**Matching a required Debye temperature within crystals of space group P3m1**

The question is which of 12 crystals of space group P3m1 has a Debye temperature of 268.87 K, within 10.00 K. I calculate the Debye temperature with PET-OMat-S in UPET 0.3.1, one candidate at a time.

The candidates and their mean nearest-neighbour distances, taken from earlier calculations, are listed below.

```
candidate   mean nearest-neighbour distance (Å)
NiCuSbAs                                  2.495
InCuSnBi                                  2.828
AlGaIn6N8                                 2.028
InBPN                                     1.826
Ta3NbN2                                   2.186
Al2AsP                                    2.413
In6SbP5                                   2.601
TiAl2W3C2                                 2.286
InAu2SnSb                                 2.847
AlSbAsN                                   2.160
TiTaNb2C2                                 2.178
AlIn5As3N3                                2.321
```

Earlier results for crystals of space group P3m1 show that those with a larger mean nearest-neighbour distance mostly have a lower Debye temperature. This relation guides the choice among the candidates.

The first candidate is Ta3NbN2, with a Debye temperature of 341.74 K. Since the result is above the target, I picked a crystal with a larger mean nearest-neighbour distance: AlIn5As3N3, at 2.321 Å. It gives 266.62 K. This is the crystal I was looking for, so the search ends here.